## Identification of a crystal with a target minimum direct gap among sheets that contain tellurium

Which of the 9 sheets that contain tellurium has a minimum direct gap of 0.44 eV? A result within 0.02 eV is accepted, and the minimum direct gap is obtained for each candidate separately from rev-vdW-DF2 calculations in VASP. The mean nearest-neighbour distance of each candidate is known from earlier calculations and is listed in the table below.

| candidate | form | mean nearest-neighbour distance (Å) |
|---|---|---|
| SnSb2Te2S2 | single layer | 2.89 |
| GeBiSbTe4 | 2 layers | 3.02 |
| Mo4Te2SeS5 | 2 layers | 2.47 |
| Ge4TeSe3 | single layer | 2.58 |
| Bi2Te3 | 3 layers | 3.12 |
| ScGeSbTe4 | 2 layers | 2.93 |
| CdPTe3 | 2 layers | 2.54 |
| W2TeSe3 | single layer | 2.57 |
| GeBi2Te4 | 2 layers | 3.04 |

For sheets that contain tellurium, earlier results indicate that the minimum direct gap is mostly smaller where the mean nearest-neighbour distance is larger. This trend is used in choosing the next candidate.

The search is begun with W2TeSe3, for which 1.45 eV is obtained.

This is too high, so a crystal with a larger mean nearest-neighbour distance is taken next: Bi2Te3, whose mean nearest-neighbour distance is 3.12 Å. It gives 0.45 eV.

The crystal sought has thus been found, after two runs.